At what biaxial strain in the (100) plane does AlAg2Pt2As (P4mm) reach a volume per atom of 17.77 Å³, within 0.01 Å³? Calculations with PET-OMat-S in UPET 0.3.1 can answer that, as follows. Of all the settings one might want, only -1, -0.5, 0, +0.5 and +1 % can actually be computed.

Starting at +1 %, the calculation gives 17.80 Å³. The value so far is too high. Since stretching a crystal usually gives it more volume, the next setting to try is +0.5 %, which gives 17.77 Å³. That falls within the tolerance around the target, which ends the search.